The task was to set the biaxial strain in the (0001) plane so that AlGa2N3 (R3) had a band gap of 2.091 eV, within 0.020 eV. Calculations with PBE in VASP 6.6.1 answered it. Runs were possible only at -1.2, 0, +1.2 and +2.4 %.

The search began at 0 %, which gave 2.412 eV.

The value lay above the target. One run could not tell us which way to move. At +1.2 %, we got 2.276 eV.

The linear estimate from the last two runs was about +2.8 %. The nearest setting we could use was +2.4 %. There the value was 2.088 eV.

The target was 2.091 eV, and this result fell within the tolerance. The search ended.